## Tuning TiVSi (R3m) to a target mean nearest-neighbour distance by way of the pressure

This search looks for the pressure that brings the mean nearest-neighbour distance of TiVSi (R3m) to 2.3931 Å, within 0.0050 Å, using PET-OMat-S in UPET. Possible settings: 0, 3, 6 and 12 GPa only.

At 6 GPa the result is 2.4075 Å. Next run: 12 GPa, chosen because the value is too high and pressure usually brings the atoms closer together. It gives 2.3812 Å. No available setting gives 2.3931 Å within the tolerance. Between the neighbours 6 GPa and 12 GPa it would be reached at about 9.3 GPa, judging by a straight line through their results. Closest run: 12 GPa, 2.3812 Å.